# Finding a crystal with the right band gap among crystals of space group Pm that contain tellurium

We want to find, among 12 crystals of space group Pm that contain tellurium, a crystal with a band gap of 0.83 eV, allowing 0.05 eV either way. The band gap is calculated for one candidate after another with LDA in GPAW. We already have the mean atomic mass for all the candidates, as listed here.

```
candidate       mean atomic mass (u)
Zn8Cd2Te3Se4S3                    77
MgCd2HgTe4                       120
Mg3Cd4HgTe8                      109
BaSrTe2O6                         58
Zn5CdHg2Te8                      116
Na2Sb2TeSe3                       82
Mg4Te2SeS                         58
Zn4TeSe2S                         72
Na2TeH2O                          32
Zn8Cd2Te5Se4S                     87
Cd4TeSe2S                         96
Na2Sb2Te3Se                       94
```

When we look at earlier results for crystals of space group Pm that contain tellurium, a higher mean atomic mass tends to go with a smaller band gap. That gives us a sensible way to choose.

We start with MgCd2HgTe4. The calculation gives 0.50 eV. Since the value falls short, we look for a lower mean atomic mass. Mg3Cd4HgTe8 has 109 u, and its result is 0.83 eV. This lies within the tolerance, so the search ends with this crystal.